For Li2HfF6 (P-31m), which pressure gives a volume per atom of 10.211 Å³, within 0.060 Å³? We answer this with calculations in CP2K, using rev-vdW-DF2. Runs are possible at 0, 3, 6 and 9 GPa and at no other settings.

The first run, at 0 GPa, gives 11.106 Å³. So far the result is too high. Given that pressure lowers the volume per atom, the setting on the side indicated is 3 GPa, and it yields 10.595 Å³. A linear estimate from the last two runs puts the target at roughly 5.3 GPa. We therefore run at 6 GPa, the closest available setting, and obtain 10.222 Å³. That is close enough to the target to count, and the search ends here.

For reference, the runs are gathered below in the sequence in which they were performed.

```
pressure (GPa)  volume per atom (Å³)
0                             11.106
3                             10.595
6                             10.222
```